A search was made for the biaxial strain in the (10-10) plane that brought the strain normal to the plane of Mg4ZnO5 (R-3m) to -0.9 %, within 0.2 %, using calculations with SevenNet-l3i5+D3(BJ) in SevenNet. No settings other than -3, -1.5, +1.5 and +3 % could be used for the runs.

A first calculation was carried out at -1.5 % and gave 0.9 %.

The current value was too high, and because a crystal that is stretched in a plane usually gets thinner across it, the search turned to the side this implied. At +1.5 % the result was -0.9 %.

The value was within the tolerance, so the search concluded after two runs.